## Share of Cl replaced by Br as a control on the electronic permittivity of AuCl (I4_1/amd)

Using PBEsol in the unnamed code, the share of Cl replaced by Br is varied until the electronic permittivity of AuCl (I4_1/amd) lies within 0.004 of 5.743. The available settings were limited to 0, 25, 50, 75 and 100 %.

The first run, at 100 %, gives 5.751. With the first setting already at the limit of the range and its result too high, every remaining candidate lies on one side. Next in line is 75 %, with a result of 5.742. This is within the tolerance, and the search ends after two runs.